Pressure and the maximum atomic spin moment of SrZrFe2O6 (P4/mmm)

This section determines the pressure at which the maximum atomic spin moment of SrZrFe2O6 (P4/mmm) reaches 1.750 μB, within 0.030 μB, using PBEsol calculations in Quantum ESPRESSO 7.5. Calculations are available only at the settings 0, 4, 8, 12 and 16 GPa.

A first calculation at 0 GPa yields 1.844 μB. The value from the first run, made at the end of the available range, is too high. The search accordingly moves to the settings that remain on one side, beginning with 8 GPa, which gives 1.422 μB. The runs at 0 GPa and 8 GPa enclose the target. An intermediate setting, 4 GPa, gives 1.731 μB. The target of 1.750 μB is thereby met within the tolerance, and the search ends after three runs. Interpolation between the runs places a value of exactly 1.750 μB at about 3.33 GPa.

The following table gives all runs in the order in which they were carried out.

| pressure (GPa) | max. spin moment of an atom (μB) |
|---|---|
| 0 | 1.844 |
| 8 | 1.422 |
| 4 | 1.731 |